## Screening crystals with the Heusler structure by elastic constant C44

Which of 12 crystals with the Heusler structure comes to an elastic constant C44 of 97 GPa, within 4 GPa, is found by calculating the candidates one after another with MACE-MPA-0 in MACE.

The starting point is the mean nearest-neighbour distance of each candidate, which earlier calculations have already supplied:

| candidate | mean nearest-neighbour distance (Å) |
|---|---|
| Ni2AuSn | 2.68 |
| Ni2AgSn | 2.68 |
| ZrGaCo2 | 2.62 |
| CoAg2Bi | 2.94 |
| Zn2AuPd | 2.71 |
| MnNi2Sb | 2.64 |
| NbWMo2 | 2.77 |
| Ni2CuSn | 2.59 |
| Li2LaSn | 3.03 |
| Co2NiSn | 2.56 |
| TiZn2Pt | 2.67 |
| TiNbMo2 | 2.78 |

Earlier results for crystals with the Heusler structure show that those with a larger mean nearest-neighbour distance mostly have a lower elastic constant C44. This trend guides the choice among the candidates.

The calculation for Li2LaSn, the first candidate, gives 33 GPa. The result is below the target. Turning to a crystal with a smaller mean nearest-neighbour distance, we pick NbWMo2 (2.77 Å) and get 91 GPa. Following a straight line through the latest pair of results gives a mean nearest-neighbour distance of about 2.74 Å. At 2.71 Å, Zn2AuPd is the closest candidate left, and it gives 60 GPa. The result for Zn2AuPd moved away from the target, against the rule of thumb, so the mean nearest-neighbour distance is not all that counts. The search goes on. To bring the value up toward the target, we take Co2NiSn, with a smaller mean nearest-neighbour distance of 2.56 Å. Its result is 100 GPa. That result lies within the tolerance, which makes this crystal the one being sought. The search ends after four runs.